# Searching among crystals that contain arsenic for a crystal with a chosen elastic constant C33

Calculations at the PET-OMat-S level in UPET are used here to find, one by one, which of 13 crystals that contain arsenic has an elastic constant C33 of 134.7 GPa, within 4.0 GPa.

Earlier calculations already provide mean nearest-neighbour distance for all candidates, summarised in this table.

```json
[
  {"candidate": "AlIn5As3N3", "structure": "P3m1", "mean nearest-neighbour distance (Å)": 2.321},
  {"candidate": "Al2GaTlBAs5", "structure": "R3m", "mean nearest-neighbour distance (Å)": 2.400},
  {"candidate": "In3AsP2", "structure": "I-4m2", "mean nearest-neighbour distance (Å)": 2.603},
  {"candidate": "Mg4As2Te", "structure": "P-6m2", "mean nearest-neighbour distance (Å)": 2.605},
  {"candidate": "Ti2AlAs3", "structure": "P-6m2", "mean nearest-neighbour distance (Å)": 2.618},
  {"candidate": "B3BiSbAs", "structure": "P3m1", "mean nearest-neighbour distance (Å)": 2.195},
  {"candidate": "Al6Sb3As2P", "structure": "P3m1", "mean nearest-neighbour distance (Å)": 2.533},
  {"candidate": "In4As2PN", "structure": "P-42m", "mean nearest-neighbour distance (Å)": 2.406},
  {"candidate": "Ga7SbAs6", "structure": "I-4m2", "mean nearest-neighbour distance (Å)": 2.513},
  {"candidate": "CaMg2AsP", "structure": "P3m1", "mean nearest-neighbour distance (Å)": 2.706},
  {"candidate": "Cs3As2I9", "structure": "P-3m1", "mean nearest-neighbour distance (Å)": 3.123},
  {"candidate": "ScAlAs2", "structure": "P3m1", "mean nearest-neighbour distance (Å)": 2.524},
  {"candidate": "AlIn2SbAs4", "structure": "P3m1", "mean nearest-neighbour distance (Å)": 2.633}
]
```

For crystals that contain arsenic, earlier results indicate that elastic constant C33 mostly falls where mean nearest-neighbour distance is larger. The search uses this to pick candidates.

A first calculation on CaMg2AsP yields 87.9 GPa. The value lies below the target. A candidate with a smaller mean nearest-neighbour distance is needed. Ga7SbAs6, at 2.513 Å, gives 89.5 GPa. Since the result is too low, AlIn5As3N3 is chosen next for its smaller mean nearest-neighbour distance of 2.321 Å, and it gives 142.6 GPa. From the last two results, a straight line points to a mean nearest-neighbour distance of about 2.350 Å. Closest to that is Al2GaTlBAs5, with 2.400 Å, which gives 136.3 GPa. The search is complete after four runs, since this crystal meets the target.